Which biaxial strain in the (100) plane gives MnFeNi2 (Pmmm) the wanted maximum atomic spin moment

The task is to find the biaxial strain in the (100) plane that brings the maximum atomic spin moment of MnFeNi2 (Pmmm) to 3.32 μB within 0.01 μB. I use RPBE in GPAW for each run. Before these calculations, I relaxed the crystal structures with PBE. For the calculations, I am limited to -2, -1, 0, +1 and +2 %.

Starting at 0 %, I get 3.26 μB.

The value is below the target. To learn which direction raises it, I run a second point at +2 % and get 3.32 μB. This satisfies the tolerance, so no further run is needed.